**Which of the crystals that contain fluorine has the minimum direct gap we want**

Which of 10 crystals that contain fluorine has a minimum direct gap of 9.117 eV, within 0.200 eV? To find out, we run HSE06 calculations in VASP, one candidate per run. One thing to keep in mind is that the structures were relaxed beforehand with a different method, PBE.

For every candidate, we already know the mean atomic mass, listed here:

| candidate | structure | mean atomic mass (u) |
|---|---|---|
| Ag2PtF6 | P-3m1 | 58.3 |
| CoF2 | rutile | 32.3 |
| Rb2SiF6 | Fm-3m | 34.8 |
| SrClF | P4/nmm | 47.4 |
| Na2YAuF6 | Fm-3m | 44.6 |
| AlF3 | ReO3 type | 21.0 |
| CaCdF4 | P4/mmm | 38.1 |
| CaLiAlF6 | P-31c | 20.9 |
| BaBIF4 | F-43m | 50.1 |
| Rb2NiF6 | Fm-3m | 38.2 |

We can lean on earlier results here. For crystals that contain fluorine, a higher mean atomic mass mostly comes with a smaller minimum direct gap.

We start with SrClF, whose minimum direct gap comes out as 7.380 eV.

Below the target. Next is Rb2NiF6, whose mean atomic mass is lower at 38.2 u, giving 4.242 eV.

That didn't go as expected. With Rb2NiF6 we landed further from the target, so clearly the mean atomic mass isn't all that matters. A lower mean atomic mass should raise the result, so we calculate CaLiAlF6, with 20.9 u, and find 9.945 eV.

A linear estimate from the last two results suggests a mean atomic mass of roughly 23.4 u. The nearest remaining candidate is AlF3, with 21.0 u, and it gives 10.443 eV.

Here the rule of thumb fails, since AlF3 ends up further from the target, so something besides the mean atomic mass plays a part. Since the value lies above the target, we choose Rb2SiF6, a crystal with a higher mean atomic mass (34.8 u). It returns 9.158 eV.

This is the crystal that meets 9.117 eV, and we stop.